Here we have 10 crystals that contain chlorine, and we want the one whose transverse speed of sound is 1.925 km/s, within 0.040 km/s. We'll compute transverse speed of sound candidate by candidate with PBEsol in Quantum ESPRESSO. We start from the mean atomic mass of each candidate, which is already known:

| candidate | mean atomic mass (u) |
|---|---|
| Rb4BrCl3 (Pm-3m) | 66 |
| HfBN2Cl (I-4m2) | 51 |
| MgCl2 (Pnnm) | 32 |
| Sr2ClF3 (R3m) | 45 |
| Li4ICl3 (Pm-3m) | 33 |
| K2HCl (P4/mmm) | 29 |
| BaNa4S2Cl2 (P4/mmm) | 40 |
| CsPbCl3 (cubic perovskite) | 89 |
| CsRbLiInCl6 (F-43m) | 55 |
| K4ICl3 (Pm-3m) | 49 |

Here's a helpful pattern: among crystals that contain chlorine, the mean atomic mass and the transverse speed of sound tend to move in opposite directions. A higher mean atomic mass mostly means a lower transverse speed of sound. The first candidate is K2HCl, which gives 2.455 km/s. Since the result is above the target, we pick K4ICl3 with its higher mean atomic mass of 49 u. That gives 1.896 km/s. This one meets the target of 1.925 km/s within the tolerance, which makes it the crystal we were after.